# Searching crystals that contain sulfur for one with a wanted band gap

The question was which of 9 crystals that contain sulfur comes to a band gap of 2.029 eV, within 0.070 eV. I calculated the band gap one candidate at a time with PBE0 in VASP. Before these calculations, the structures were relaxed with r2SCAN+D3(BJ). The mean atomic mass, which did not need calculating, is given for each candidate in the table below.

```
candidate         mean atomic mass (u)
P2S3 (P2_1/c)                    31.63
Bi5SbTe2S7 (Cm)                 109.75
MgTiS3 (P4mm)                    33.67
WMoTeSe2S (Pm)                   99.57
Mo4Se7S (Pm)                     80.72
ScInS3 (P3m1)                    51.19
WMoSe2S2 (P-6m2)                 83.64
Bi5SbTe4S5 (Cm)                 122.49
ZrS2 (CdI2 type)                 51.78
```

The choice was guided by earlier results for crystals that contain sulfur, where those with a higher mean atomic mass mostly have a smaller band gap.

The search began with Bi5SbTe2S7, at 1.443 eV. Since the result was below the target, I moved to WMoSe2S2, with a lower mean atomic mass of 83.64 u, and got 1.612 eV. That is too low, so next I took a crystal with a lower mean atomic mass: Mo4Se7S, whose mean atomic mass is 80.72 u. It gave 2.018 eV. This is therefore the crystal the search was meant to find, reached after three runs.